In this example, the question is at which thickness of a film with (110) faces the band gap of Ca3BN3 (P4/mmm) reaches 1.18 eV, within 0.01 eV. To answer it, we run calculations with revPBE in SIESTA. The structures used here were relaxed beforehand with a different method, PBE. In this tutorial, the only settings we can run are 5.1, 7.6, 10.1 and 12.6 Å.

To begin, a run at 5.1 Å yields 1.29 eV. At this point the search has one direction open: the first run used an end setting and its value was too high. So 7.6 Å is next, and it gives 1.18 eV. This result is close enough to the target of 1.18 eV, and the search stops here after two runs.